Volume per atom of La2WO6 (I-42m) as a function of biaxial strain in the (001) plane

The objective is a volume per atom of 16.598 Å³ for La2WO6 (I-42m), to within 0.030 Å³, by adjusting the biaxial strain in the (001) plane. Each run is a PBE calculation in SIESTA. Calculations are available only at the following settings: -2, -1, 0, +1 and +2 %.

A first calculation at 0 % yields 16.885 Å³. With the result too high, the next setting is chosen on the side indicated by physics: stretching a crystal usually gives it more volume. The run at −2 % returns 16.597 Å³. The result is close enough to the target, and the search stops after two runs. An interpolation between the runs places the exact value of 16.598 Å³ at approximately −1.99 %.